## Finding the biaxial strain in the (110) plane that gives AlP (zinc blende) a chosen minimum optical phonon frequency

At which biaxial strain in the (110) plane does the minimum optical phonon frequency of AlP (zinc blende) reach 436 cm⁻¹, within 1 cm⁻¹? Calculations with PET-OMAD-S in UPET answer this. A run can be set up at -1.6, -0.8, +0.8 and +1.6 %, but not at any other setting.

Starting at +1.6 %, the calculation gives 416 cm⁻¹. The first run used a setting at one end of the range, and its result was too low. Only settings on one side of it remain. The next run uses −0.8 % and gives 436 cm⁻¹. That meets the target within the tolerance, so the search finishes with two runs.